### Candidates from crystals that contain titanium for a required formation energy

The task is to pick out, from 9 crystals that contain titanium, a crystal whose formation energy is -1.207 eV/atom within 0.100 eV/atom. Candidates are run one after another with PBEsol in Quantum ESPRESSO 7.5.

From previous calculations, the mean nearest-neighbour distance of each candidate is as follows.

| candidate | structure | mean nearest-neighbour distance (Å) |
|---|---|---|
| TiRu2Mo | P4/mmm | 2.6183 |
| Ti2O3 | R-3c | 1.9997 |
| ZrTiO4 | I4_1/amd | 1.8486 |
| Ba2Ti3PbO9 | Cmm2 | 2.0531 |
| TiPtIr2Si4 | Pm | 2.4107 |
| SrCaTi2O6 | Imm2 | 2.0215 |
| Ca3Ti2SnO9 | Cmmm | 2.0476 |
| TiO | C2/m | 2.0203 |
| TiWCN | P2/m | 2.1081 |

Within crystals that contain titanium, earlier results suggest that a larger mean nearest-neighbour distance mostly means a higher formation energy. Candidates picked with that in mind.

First candidate: TiWCN, formation energy -0.783 eV/atom. Too high, so next a crystal with a smaller mean nearest-neighbour distance: SrCaTi2O6 (mean nearest-neighbour distance 2.0215 Å), which gives -3.263 eV/atom. The last two results, joined by a straight line, meet the target at a mean nearest-neighbour distance of about 2.0933 Å. Of the remaining crystals, Ba2Ti3PbO9 (2.0531 Å) is closest. It gives -2.951 eV/atom. Stopping the search here. Judging by the results and the rule behind the search, the wanted mean nearest-neighbour distance should lie between 2.0531 Å and 2.1081 Å, and there is no untried candidate in that range. Closest so far is TiWCN at -0.783 eV/atom, against a target of -1.207 eV/atom.